Selecting from crystals of three elements by elastic constant C33

The goal is an elastic constant C33 of 52.2 GPa, within 10.0 GPa. We test 14 crystals of three elements one by one, using MACE-MPA-0 in MACE 0.3.16. Earlier calculations provide the following values of mean nearest-neighbour distance.

| candidate | structure | mean nearest-neighbour distance (Å) |
|---|---|---|
| Ta2NbN3 | P-6m2 | 2.215 |
| Mg2PbS3 | P-3m1 | 2.698 |
| TiPdSi | P-62m | 2.524 |
| TaNbSi | P3m1 | 2.560 |
| FeCo2Ni | P3m1 | 2.488 |
| Zn3PbS4 | P3m1 | 2.416 |
| AlNiAu | I-4m2 | 2.572 |
| InBP2 | P-4m2 | 2.180 |
| Fe3Co2Pt | P-3m1 | 2.489 |
| Ge3Sn5Pb4 | P3m1 | 2.791 |
| NiRh2Ru | P3m1 | 2.579 |
| TaAlC2 | P4/mmm | 2.204 |
| CaHf2Pb2 | P4/nmm | 3.072 |
| AlGa4Sb5 | I-4 | 2.682 |

For crystals of three elements, mean nearest-neighbour distance and elastic constant C33 mostly move in opposite directions in earlier results. A larger mean nearest-neighbour distance therefore suggests a lower elastic constant C33.

We start with FeCo2Ni. It gives 349.4 GPa. Too high, so a crystal with a larger mean nearest-neighbour distance is tried: Ge3Sn5Pb4, at 2.791 Å, which gives 49.0 GPa. It meets the target within the tolerance. The search ends after two runs.